The aim is the pressure at which Ga3Sb2P (P3m1) has a mean nearest-neighbour distance of 2.4904 Å, within 0.0030 Å. Runs with PET-OMat-S in UPET 0.3.1 are used to find it. The available settings are limited to 0, 1.5, 3 and 4.5 GPa.

A first calculation at 0 GPa yields 2.5451 Å.

It is known that pressure usually brings the atoms closer together. The value so far being too high, 1.5 GPa was chosen next and gave 2.5239 Å.

A straight line through the last two runs reaches the target at about 3.9 GPa. The nearest available setting, 4.5 GPa, gives 2.4885 Å.

This meets the target of 2.4904 Å within the tolerance, and the search stops after three runs.